### Setting pressure to reach a given mean nearest-neighbour distance in ZrTi6TaSi8 (Pmm2)

Search over pressure for ZrTi6TaSi8 (Pmm2). Goal: mean nearest-neighbour distance = 2.574 Å within 0.002 Å. Runs: PBEsol, VASP 6.6.1. Runs are available only at 0, 4, 8 and 12 GPa.

Initial setting 4 GPa, result 2.600 Å. The result is too high, and pressure usually brings the atoms closer together. That points to 8 GPa, which was run next and gives 2.587 Å. A line through the last two results gives about 12.0 GPa. Nearest setting is 12 GPa, result 2.575 Å. This is within the tolerance around the target of 2.574 Å, so the search ends here after three runs.

Summary of all runs above, oldest first:

```
pressure (GPa)  mean nearest-neighbour distance (Å)
4                                             2.600
8                                             2.587
12                                            2.575
```